Calculations with HSE06, run in VASP 6.6.1, were set up to find the pressure at which the band gap of KF (rock salt) reached 9.0 eV, give or take 0.1 eV. The atomic positions and cells came from an earlier relaxation with PBEsol. Only a fixed set of settings was available for the simulations: 0, 5, 10 and 15 GPa.

At 0 GPa, the starting point, the result was 8.4 eV. Since the first run, at one end of the settings, had landed too low, the remaining candidates all lay on one side of it. The calculation at 5 GPa followed and returned 9.1 eV. That settled it. The result lay within the tolerance, and two runs had been enough. The runs, interpolated, placed exactly 9.0 eV near 4.29 GPa.